## Al3As2P (Imm2): finding the share of P replaced by Sb that gives the wanted band gap

I want to know at which share of P replaced by Sb the band gap of Al3As2P (Imm2) reaches 1.35 eV, within 0.02 eV. I answer this with PBE calculations in GPAW. The available runs cover 0, 25, 50, 75 and 100 % and nothing in between.

Starting at 100 %, I obtain 1.12 eV. My first run used a setting at one end of the available range, and the value came out too low. That left only the settings on one side. I ran 75 % next, and it gave 1.27 eV. From a straight line through the last two runs I expect the target near 62 %, so I go to 50 %, the closest available. The result is 1.28 eV. Since the last step fell short, I continue to 25 % and get 1.36 eV. That meets the target: at 25 % the value is 1.36 eV, reached after four runs. By interpolation between runs, the value would be exactly 1.35 eV at about 28.1 %.